**A step-by-step screen of crystals of space group P3m1 for a wanted effective hole mass**

Here we search among 9 crystals of space group P3m1 for a crystal with an effective hole mass of 0.58 mₑ, give or take 0.02 mₑ. Each candidate is calculated separately with GLLB-SC in GPAW 26.7.0. The structures used here were not relaxed with the same method but had been relaxed beforehand with LDA.

We can draw on earlier calculations here, since they give the band gap of every candidate. The table that follows summarizes them.

| candidate | band gap (eV) |
|---|---|
| HfSi7C8 | 1.89 |
| GaBSbP | 1.07 |
| ZnPbTeSe | 0.98 |
| HgPbTeSe | 0.43 |
| Si7SnC8 | 1.43 |
| HfSiC2 | 2.32 |
| Zn3TeS2 | 1.00 |
| CdPbTeSe | 1.21 |
| Ga3AlN4 | 4.03 |

To choose among the candidates, we rely on earlier results for crystals of space group P3m1. In those, a larger band gap has mostly been accompanied by a larger effective hole mass.

We begin with CdPbTeSe, whose effective hole mass comes out as 0.41 mₑ. Since the result is too low, the next candidate should have a larger band gap. HfSi7C8, at 1.89 eV, gives 0.88 mₑ. A linear estimate from the last two results gives a band gap of about 1.46 eV. The closest remaining candidate is Si7SnC8, at 1.43 eV. The result is 0.67 mₑ. At this point the search has come to an end without a match. Judging from the results so far and the rule that guided the search, the crystal we are looking for should have a band gap between 1.21 eV and 1.43 eV. However, none of the candidates we have not yet tried falls in that range, so there is nothing left to test. The closest result we obtained was that of Si7SnC8, at 0.67 mₑ, after three runs in total.